Looking through hydrogen interstitials for a crystal of the right defect formation energy

Out of 10 hydrogen interstitials, which one has a defect formation energy of 0.931 eV, to within 0.100 eV? I calculated the candidates one by one with r2SCAN+D3(BJ) in the unnamed plane-wave code.

From earlier calculations, the maximum shift of a host atom of each candidate is already known:

| candidate | crystal structure | defect | max. shift of a host atom (Å) |
|---|---|---|---|
| NbSeS | Pm | H interstitial, cell of 37 atoms | 0.13 |
| CsKAg4IBrCl4 | Pm | H interstitial, cell of 25 atoms | 2.14 |
| W3MoTe4S4 | Pm | H interstitial, cell of 25 atoms | 0.25 |
| GaN | wurtzite | H interstitial, +2% biaxial strain in the (0001) plane, cell of 37 atoms | 0.66 |
| LiHO | P4/nmm | H interstitial, cell of 49 atoms | 1.79 |
| MoTe2 | P2_1/m | H interstitial, cell of 25 atoms | 0.12 |
| PtTe2 | CdI2 type | H interstitial, cell of 28 atoms | 0.48 |
| Se | P3_121 | H interstitial, cell of 28 atoms | 0.30 |
| AlBN2 | Pmc2_1 | H interstitial, cell of 65 atoms | 0.70 |
| WN | wurtzite | H interstitial, cell of 37 atoms | 0.06 |

For hydrogen interstitials, earlier results show that those with a larger maximum shift of a host atom mostly have a higher defect formation energy. That helps decide which candidate to try next.

For the first calculation I took the H interstitial in AlBN2. The result is 3.365 eV. The value is above the target. A crystal with a smaller maximum shift of a host atom is needed, so I took the H interstitial in WN (maximum shift of a host atom of 0.06 Å), and it gives -0.196 eV. A linear estimate based on the last two results points to a maximum shift of a host atom of around 0.26 Å. I took the H interstitial in W3MoTe4S4, whose maximum shift of a host atom of 0.25 Å is closest, and got 0.899 eV. That is within tolerance, so this crystal is the answer to the search.